The maximum zone-centre phonon frequency without LO shift of 15 crystals of three elements is to be calculated with PBEsol in VASP, one candidate at a time, until one meets 567 cm⁻¹ within 30 cm⁻¹.

The mean atomic mass is already known for every candidate and is listed in the table below.

| candidate | structure | mean atomic mass (u) |
|---|---|---|
| TaW2N3 | R32 | 98.4 |
| Cu2PdH2 | I4/mmm | 47.1 |
| ScTaO4 | Pc | 48.3 |
| GaTlTe2 | R-3m | 132.3 |
| ZrSi5N8 | F-43m | 24.6 |
| GaIn4Sb5 | Imm2 | 113.8 |
| RbCaAs | P4/nmm | 66.8 |
| ZnCd3S4 | P-43m | 66.4 |
| Sr2TiO4 | I4/mmm | 41.0 |
| MgPbN2 | R-3m | 64.9 |
| NbPdSi | Pnma | 75.8 |
| MgCd2S3 | P3m1 | 57.6 |
| CuPtMo2 | Pmm2 | 112.6 |
| Al3NiCu2 | P-3m1 | 44.5 |
| Al3GaO6 | R3 | 24.7 |

Earlier results for crystals of three elements show that those with a higher mean atomic mass mostly have a lower maximum zone-centre phonon frequency without LO shift, and this guided the choice of candidates.

The search starts with MgCd2S3, for which the maximum zone-centre phonon frequency without LO shift is 355 cm⁻¹. This is too low, so a crystal with a lower mean atomic mass comes next: Sr2TiO4, whose mean atomic mass is 41.0 u. It gives 557 cm⁻¹. This crystal therefore meets the target of 567 cm⁻¹, which completes the search after two runs.